The task: find, among 15 crystals of two elements, a crystal whose Young's modulus is 108 GPa within 6 GPa. We run HSE06 in the unnamed code, one candidate at a time. Here is the volume per atom of each candidate, as found in earlier calculations.

| candidate | structure | volume per atom (Å³) |
|---|---|---|
| TaAs | rock salt | 17.739 |
| BaS | rock salt | 32.895 |
| PtSb | NiAs type | 20.605 |
| CoGe2 | fluorite | 14.438 |
| MgS | zinc blende | 22.700 |
| LaS | rock salt | 25.113 |
| CoSi2 | fluorite | 12.381 |
| CeS | rock salt | 21.811 |
| CeO2 | fluorite | 13.082 |
| YS | rock salt | 20.831 |
| WMo | CsCl type | 15.614 |
| SnO2 | fluorite | 10.717 |
| ThBi | CsCl type | 30.166 |
| ThBi | NiAs type | 34.660 |
| Al2Co | antifluorite | 14.558 |

For crystals of two elements, earlier results point to a pattern: when the volume per atom is larger, the Young's modulus is mostly lower. We choose candidates with that in mind. Starting with ThBi (NiAs type), we get 78 GPa. The result falls short, so we pick BaS, whose volume per atom is smaller at 32.895 Å³. We get 65 GPa. BaS broke the pattern and moved away from the target. Volume per atom is only a guide, and we continue the search. Since that is too low, we choose LaS, with a smaller volume per atom of 25.113 Å³, and obtain 110 GPa. This is the crystal we were after, found after three runs.